The target is a lattice parameter a of 5.209 Å for Nb3Te (Pm-3n), within 0.002 Å. The setting to vary is the share of Te replaced by Se. Each run uses PBEsol in the unnamed code. Runs are possible only at 0, 6.25, 12.5 and 25 %.

The calculation at 6.25 % comes first. It gives 5.216 Å.
This is above the target. With only one run, the direction is unclear. So we also run at 12.5 %. The result is 5.209 Å.
This is within the tolerance. The search ends.